A search over strain along [001] under uniaxial stress for a chosen volume per atom of P3N5 (Imm2)

This search concerned the strain along [001] under uniaxial stress needed for P3N5 (Imm2) to reach a volume per atom of 9.29 Å³, within 0.02 Å³. The volume per atom was calculated with optB88-vdW, using CP2K. Runs were possible at -3.6, -2.4, -1.2 and 0 % and at no intermediate or further settings.

The search began at 0 %, which gave 9.43 Å³.
At this stage the result was too high. It is known that stretching a crystal usually gives it more volume, so the search moved to -2.4 %. There the value was 9.26 Å³.
With the target between the results at -2.4 % and 0 %, the next run was placed at -1.2 % and gave 9.34 Å³.
For -2.4 % and -1.2 %, two neighbouring settings, the results enclosed the target of 9.29 Å³ without either coming within the tolerance. I therefore recorded -2.4 % as the closest, with 9.26 Å³. Along a straight line between the two results, the target was reached at about -2.0 %.